Among 11 crystals that contain titanium, we search for a longitudinal speed of sound of 5.205 km/s, with a tolerance of 0.100 km/s. The longitudinal speed of sound is calculated for one candidate after another, with PET-OMAD-S in UPET. For each candidate, the mean nearest-neighbour distance is already known from earlier calculations. The table shows these values.

```
candidate                  mean nearest-neighbour distance (Å)
TiAlAu (half-Heusler)                                    2.618
Hf2Ti3VN6 (Cm)                                           2.083
HfTiC2 (Cm)                                              2.186
TiMo3C4 (C2/m)                                           2.138
HfTi3CN3 (Pm-3m)                                         2.157
TiPdSi2 (Pmc2_1)                                         2.447
TiNb2N3 (Cmcm)                                           2.154
Ti3TaGe2 (I4mm)                                          2.614
BaTiO3 (cubic perovskite)                                2.152
TiAlW2 (P4/mmm)                                          2.683
Hf3TiC4 (Pmmm)                                           2.248
```

Among crystals that contain titanium, a larger mean nearest-neighbour distance mostly goes with a lower longitudinal speed of sound. This is known from earlier results. It guided my choice.

Our first candidate is Hf2Ti3VN6, with a calculated longitudinal speed of sound of 7.168 km/s.

The result is above the target. The next candidate should have a larger mean nearest-neighbour distance. We choose TiPdSi2, at 2.447 Å. It gives 5.855 km/s.

The last two results give a linear estimate of about 2.627 Å for the mean nearest-neighbour distance. Among those left, TiAlAu is nearest, at 2.618 Å. It gives 5.189 km/s.

It meets the target within the tolerance. The search needed three runs to find this crystal.